We look for a crystal with a density of 6.244 g/cm³, give or take 0.400 g/cm³, among 13 crystals of two elements. The density is computed for one candidate after another, with revPBE+D4 in VASP. The table below lists the mean atomic mass of each candidate, which is already known.

| candidate | mean atomic mass (u) |
|---|---|
| Au2Pb (cubic Laves) | 200.4 |
| WS2 (P6_3/mmc) | 82.7 |
| Cu3Au (Cu3Au type) | 96.9 |
| MoSi2 (P6_222) | 50.7 |
| BiTe (R-3m) | 168.3 |
| YSb (rock salt) | 105.3 |
| PbTe (CsCl type) | 167.4 |
| AuW (zinc blende) | 190.4 |
| Ta2N (CdI2 type) | 125.3 |
| KBr (rock salt) | 59.5 |
| NiSi2 (fluorite) | 38.3 |
| CdTe (zinc blende) | 120.0 |
| CdSe (zinc blende) | 95.7 |

To pick the next candidate, it helps that in earlier results for crystals of two elements, those with a higher mean atomic mass mostly had a higher density.

1. The search begins with CdSe. Its density is 5.552 g/cm³.
2. Below the target. YSb has a higher mean atomic mass, 105.3 u, and gives 6.054 g/cm³.

This is the crystal we were looking for, so the search stops here.